The target is a surface energy of 2.1 J/m², with a tolerance of 0.1 J/m². We compute candidates from 12 films that contain zirconium one after the other, using PBE in CP2K 2026.2. Before the search starts, we list the mean nearest-neighbour distance of each candidate from earlier calculations.

```
candidate     crystal structure    film  mean nearest-neighbour distance (Å)
ZrN(110)              rock salt   9.7 Å                                2.226
ZrNi(001)                  Cmcm   6.0 Å                                2.585
Zr3CN2(001)              I4/mmm   6.9 Å                                2.259
ZrHfC2(110)              P4/mmm   9.3 Å                                2.274
ScZr2C3(001)             I4/mmm   6.9 Å                                2.289
ZrHfO4(100)                Cmmm  10.2 Å                                2.021
Zr2Ag(001)               I4/mmm  12.1 Å                                3.015
ZrTi2(10-10)             P6/mmm   8.1 Å                                2.743
ZrTiN2(110)              P4/mmm   6.7 Å                                2.158
ZrGeO4(001)              I4_1/a  10.5 Å                                1.856
ZrSi(001)                  Cmcm   5.7 Å                                2.562
ZrSiS(100)               P4/nmm   8.9 Å                                2.568
```

Earlier results indicate that, among films that contain zirconium, the surface energy is mostly higher when the mean nearest-neighbour distance is larger. We let this guide the search. Candidate one is ZrHfO4(100), which yields 1.1 J/m². Too low. Next comes ZrTi2(10-10), with a larger mean nearest-neighbour distance of 2.743 Å. We obtain 2.0 J/m². This crystal is the one the search looks for, and the search ends after two runs.